Tin-doped crystals: locating a crystal with a prescribed change in volume per atom

To identify a crystal with a change in volume per atom of 0.736 % (tolerance 0.100 %) among 11 tin-doped crystals, rVV10 calculations were run in the unnamed plane-wave code for one candidate at a time.

Earlier calculations had given the distance to the site's neighbours of every candidate. These values are collected in the following table.

| candidate | crystal structure | defect | mean distance to neighbours (Å) |
|---|---|---|---|
| GeBiSb3Te7 | P3m1 | Sn-doped, cell of 48 atoms | 3.16 |
| Bi2Sb2Te5S | Cm | Sn-doped, cell of 30 atoms | 3.17 |
| GeS2 | P4_2/nmc | Sn-doped, cell of 24 atoms | 2.44 |
| SiS2 | P2_1/c | Sn-doped, cell of 36 atoms | 2.44 |
| GeBi2Sb2Te7 | P3m1 | Sn-doped, cell of 36 atoms | 3.19 |
| Ga3InSe4 | P3m1 | Sn-doped, cell of 32 atoms | 2.74 |
| AlGe2SbTe5 | P3m1 | Sn-doped, cell of 36 atoms | 3.10 |
| GaS | P6_3/mmc | Sn-doped, cell of 32 atoms | 2.63 |
| Bi4Sb2Te9 | C2/m | Sn-doped, cell of 30 atoms | 3.19 |
| GeS | Pnma | Sn-doped, cell of 32 atoms | 2.69 |
| MoS2 | P6_3/mmc | Sn-doped, cell of 24 atoms | 3.03 |

Earlier results for tin-doped crystals had shown a tendency for those with a larger distance to the site's neighbours to have a smaller change in volume per atom, and the search made use of this.

For Sn-doped Bi2Sb2Te5S, the first crystal calculated, the result was -0.194 %.

Since the value fell short of the target, the next candidate had a smaller distance to the site's neighbours. This was Sn-doped AlGe2SbTe5 (3.10 Å), which gave 1.453 %.

A linear estimate from the two most recent results put the target near a distance to the site's neighbours of 3.13 Å. The closest remaining candidate was Sn-doped GeBiSb3Te7, with 3.16 Å, which yielded 0.692 %.

This value agreed with the target of 0.736 % within the tolerance, and the crystal was taken as the one sought.